Which share of In replaced by Al gives InP (zinc blende) a heat capacity at 300 K of 21.21 J/(K·mol of atoms)? We accept results within 0.10 J/(K·mol of atoms). The calculations use VASP 6.6.1 with PBEsol. Only a fixed set of settings can be used. These are 0, 25, 50, 75 and 100 %.

The first run, at 100 %, gives 20.66 J/(K·mol of atoms). We started at an extreme setting. The value there is too low. This leaves settings on one side only. Next comes 50 %, with a result of 21.71 J/(K·mol of atoms).

We draw a straight line through the last two results. It meets the target near 74 %. We run at 75 %, the closest setting, and get 21.20 J/(K·mol of atoms). This is close enough to 21.21 J/(K·mol of atoms). The search ends after three runs.

The following table collects the runs described above. The first run made is at the top.

```
share replaced (%)  isobaric heat capacity at 300 K (J/(K·mol of atoms))
100                                                                20.66
50                                                                 21.71
75                                                                 21.20
```